# Selection of crystals that contain vanadium by bulk modulus

Among 11 crystals that contain vanadium, one is sought whose bulk modulus equals 211 GPa to within 6 GPa. Candidates are calculated in turn with MACE-MPA-0, using MACE 0.3.16. The formation energy of each candidate, known from earlier calculations, is listed in the table below.

| candidate | structure | formation energy (eV/atom) |
|---|---|---|
| TiVSi4 | F222 | -0.50 |
| V3Zn8Ag | P4/mmm | 0.04 |
| ZrVCN | P4/mmm | -1.00 |
| VMoTe2 | P-3m1 | 0.06 |
| Ta5V5N12 | P321 | -1.06 |
| Hf2VN3 | I4/mmm | -1.56 |
| Zr3V2N5 | Immm | -1.39 |
| V6NiSi | P-4m2 | -0.31 |
| Ta2V2WC5 | R-3m | -0.38 |
| Ta2Nb3VN6 | P3 | -0.93 |
| V2CoRuSi2 | Pmn2_1 | -0.53 |

The selection is guided by a trend found earlier for crystals that contain vanadium: those with a higher formation energy tend to have a lower bulk modulus.

Starting with Zr3V2N5, one obtains a bulk modulus of 223 GPa. As the result exceeds the target, the next candidate should have a higher formation energy. Ta5V5N12, with -1.06 eV/atom, gives 214 GPa. This value agrees with the target of 211 GPa within the tolerance, so this crystal is the one sought.